We calculate the lattice parameter c of NbS2 (P6_3/mmc) with rev-vdW-DF2 in CP2K 2026.2 at several values of the pressure until it equals 11.641 Å within 0.040 Å. The available settings are 0, 2, 4, 6 and 8 GPa, and no others.

The run at 0 GPa comes out at 12.197 Å.

Because pressure usually shortens the lattice parameters, a value that is too high calls for 2 GPa. Result: 11.865 Å.

A straight line through the last two runs reaches the target near 3.3 GPa. The nearest available setting, 4 GPa, gives 11.660 Å.

This matches 11.641 Å within the tolerance. The search ends after three runs.